For Zn3CdSe2S2 (R3m), the biaxial strain in the (11-20) plane giving a band gap of 0.91 eV, to within 0.01 eV, was sought through a series of calculations with PBEsol in VASP 6.6.1. Calculations could be carried out only at -1.2, 0, +1.2 and +2.4 %.

The first run, at 0 %, gave 1.21 eV. The result was too high, and by itself it could not show the direction to take. A run at +1.2 % followed and gave 1.07 eV.

A linear estimate from the last two runs gave about +2.6 %, and the calculation was therefore made at +2.4 %, the nearest setting, yielding 0.92 eV. This lay within the tolerance, and no further settings were tried.

The runs described above are listed below in the order in which they were made.

```json
[
  {"strain (%)": 0, "band gap (eV)": 1.21},
  {"strain (%)": 1.2, "band gap (eV)": 1.07},
  {"strain (%)": 2.4, "band gap (eV)": 0.92}
]
```